Among crystals of space group P4/mmm: finding a crystal with a given elastic constant C13

The task was to find a crystal with an elastic constant C13 of 92.8 GPa, within 6.0 GPa, among 8 crystals of space group P4/mmm. Calculations used SevenNet-0 in SevenNet, one crystal after another.

The table shows the volume per atom of the candidates, as found in earlier calculations.

```
candidate  volume per atom (Å³)
LuY2ClO4                  16.68
ZrTiC2                    11.81
Cs2YTa2O8                 17.89
Zr3HfN4                   12.15
Ba2HfPbO6                 15.63
CoRuBi2O6                 12.25
Zr2SnPbO6                 14.83
BaCaCd2O4                 16.49
```

Among crystals of space group P4/mmm, a larger volume per atom had mostly gone with a lower elastic constant C13 in earlier results. We used this to choose.

A first calculation on BaCaCd2O4 gave an elastic constant C13 of 15.3 GPa. Below the target. A crystal with a smaller volume per atom was needed. We took Zr2SnPbO6 (14.83 Å³), which gave 93.9 GPa. The crystal matched the target. We stopped here.